Screen of crystals of space group P3m1 by mean nearest-neighbour distance

The target is a mean nearest-neighbour distance of 2.4792 Å, with a tolerance of 0.0100 Å, among 9 crystals of space group P3m1. Each candidate is calculated in turn with PBEsol in the unnamed plane-wave code.

For each candidate, the table gives the mean atomic mass, which is known beforehand.

| candidate | mean atomic mass (u) |
|---|---|
| CoNi3Cu8Ag4 | 73.43 |
| Ge7Sn | 78.39 |
| MgHg3S2O2 | 90.27 |
| Ge2Sn | 87.99 |
| HfTi3Al2C2 | 50.01 |
| Ga6Sb3As2P | 80.37 |
| GaIn2Sb3 | 110.77 |
| MgZn5O6 | 37.27 |
| BeCd5Se3S3 | 75.35 |

The choice of candidates follows a pattern seen in earlier results for crystals of space group P3m1: a higher mean atomic mass mostly comes with a larger mean nearest-neighbour distance.

1. A first calculation for BeCd5Se3S3 yields a mean nearest-neighbour distance of 2.4556 Å.
2. The result falls short of the target. Moving to a higher mean atomic mass, the next candidate is Ge7Sn (78.39 u), which gives 2.4833 Å.

The search ends here, since this crystal meets the target of 2.4792 Å.